The goal here is to find, among 11 crystals that contain gallium, one with a band gap of 0.71 eV, within 0.05 eV. Candidates were calculated one after another with r2SCAN+D3(BJ) in GPAW 26.7.0. Earlier calculations give the following values of formation energy for the candidates.

```
candidate,structure,formation energy (eV/atom)
GaIn3Te4,P3m1,-0.4315
GaTlS2,P-6m2,-0.5190
Ga2GePbTe2,C2/m,-0.1798
Ga2SeS,R3m,-0.7516
Ga3BP4,P-43m,-0.3574
GaSe,P6_3mc,-0.6879
GaIn3TeSe3,Pm,-0.5866
Al3GaAs2P2,P3m1,-0.6093
Ga8Te4Se3S,P3m1,-0.5334
Ga2GeSe,I-42d,-0.3473
GaAlP2,P-4m2,-0.6167
```

Among crystals that contain gallium, a higher formation energy has mostly gone with a smaller band gap in earlier results, and the search uses this.

Starting with Ga8Te4Se3S, the calculated band gap is 0.56 eV. Too low, so we looked for a lower formation energy. The choice is GaIn3TeSe3, whose formation energy is -0.5866 eV/atom, and the result is 0.67 eV. So this is the crystal we were after, and no further candidates need checking.